So, for KNbO3 (Amm2): which biaxial strain in the (100) plane brings its minimum direct gap to 2.81 eV, to within 0.02 eV? We'll work it out with r2SCAN, using VASP. The geometries come from an earlier relaxation with PBEsol. We can only run it at -2.25, -1.5, -0.75 and 0 %, so those are the settings to pick from.

Starting at 0 %, we get 3.23 eV. Too high on the first try, and that was at the end of the range, so there is nothing further in that direction. We go to -1.5 %, which comes out at 2.92 eV.

The linear estimate from the last two runs puts the target at about -2.03 %. At -2.25 %, the nearest option, we get 2.80 eV. That lands inside the tolerance around the target of 2.81 eV, so we stop.